Problem: 13 films with (100) faces are candidates for a minimum direct gap of 3.119 eV, within 0.080 eV. We calculate them one by one with PBEsol in VASP.

Below, mean nearest-neighbour distance for each candidate, taken from earlier calculations.

| candidate | crystal structure | film | mean nearest-neighbour distance (Å) |
|---|---|---|---|
| Al3Sb2P(100) | Imm2 | 4.2 Å | 2.418 |
| LiSbBr2F2(100) | Pmn2_1 | 7.8 Å | 2.196 |
| AlGa4As4P(100) | I-4m2 | 4.0 Å | 2.369 |
| Al2InP3(100) | Imm2 | 7.9 Å | 2.370 |
| MgF2(100) | rutile | 4.6 Å | 1.920 |
| Mg2SiGeO6(100) | – | 10 Å, Ge at the surface | 1.808 |
| AlInP2(100) | Pmn2_1 | 8.0 Å | 2.379 |
| Bi2Se3(100) | Pnma | 11.7 Å | 2.769 |
| Ga2InAs2P(100) | Imm2 | 4.0 Å | 2.385 |
| Ga3AsP2(100) | Cmc2_1 | 5.8 Å | 2.339 |
| Ga2In3P5(100) | I-4m2 | 4.0 Å | 2.388 |
| HgTe(100) | zinc blende | 6.9 Å | 2.776 |
| Zn2TeSe(100) | Pmn2_1 | 8.3 Å | 2.446 |

Earlier results for films with (100) faces show that a larger mean nearest-neighbour distance mostly goes with a smaller minimum direct gap. This guides the choice. We start with Zn2TeSe(100): 2.092 eV. This is too low, so a crystal with a smaller mean nearest-neighbour distance comes next: Ga3AsP2(100), with a mean nearest-neighbour distance of 2.339 Å. It gives 1.417 eV. The result for Ga3AsP2(100) moved away from the target, against the rule of thumb, so mean nearest-neighbour distance is not all that counts. The search goes on. To bring the value up, we choose a smaller mean nearest-neighbour distance. MgF2(100) has 1.920 Å and gives 6.576 eV. Linear estimate from the last two results: a mean nearest-neighbour distance of about 2.201 Å. The closest remaining candidate is LiSbBr2F2(100), at 2.196 Å. It gives 3.103 eV. LiSbBr2F2(100) gives 3.103 eV, close enough to 3.119 eV. Four runs were needed.